To see where the lattice parameter a of Ba2ZrTaO6 (P4/mmm) comes to 4.1030 Å within 0.0030 Å, I varied the pressure and calculated each case with PBEsol in VASP. Of all the settings, only 0, 2.5, 5 and 7.5 GPa are open to me for runs.

I began with 0 GPa, which gave 4.1227 Å.

The value so far was too high. Since pressure usually shortens the lattice parameters, I knew which side to go to, and the next run at 2.5 GPa gave 4.1040 Å. This meets the target of 4.1030 Å within the tolerance, and I ended the search after two runs.